Searching among crystals of space group R-3m that contain sulfur for a crystal with a chosen Debye temperature

Calculations at the PET-OMat-S level in UPET are used here to find, one by one, which of 14 crystals of space group R-3m that contain sulfur has a Debye temperature of 349 K, within 8 K.

Known values of mean atomic mass for the candidates are collected below.

| candidate | mean atomic mass (u) |
|---|---|
| Sn8Te4SeS3 | 102.2 |
| Ge8Te4SeS3 | 79.2 |
| Hg2TeS | 140.2 |
| Pb8Te4SeS3 | 146.4 |
| TiSn3S8 | 55.0 |
| K4SeS | 44.6 |
| In2SN | 68.9 |
| CdSnS2 | 73.8 |
| CrAl3Cd2S8 | 43.9 |
| Al2TeS | 53.4 |
| In2TeS | 97.3 |
| Ti2Ni3S2 | 48.0 |
| CdPb3Se2S2 | 119.5 |
| Cu2SeS | 59.5 |

For crystals of space group R-3m that contain sulfur, earlier results indicate that Debye temperature mostly falls where mean atomic mass is higher. The search uses this to pick candidates.

The search begins with TiSn3S8, which gives 294 K. Since the result is too low, CrAl3Cd2S8 is chosen next for its lower mean atomic mass of 43.9 u, and it gives 355 K. This crystal is the one that was looked for, and the search ends here.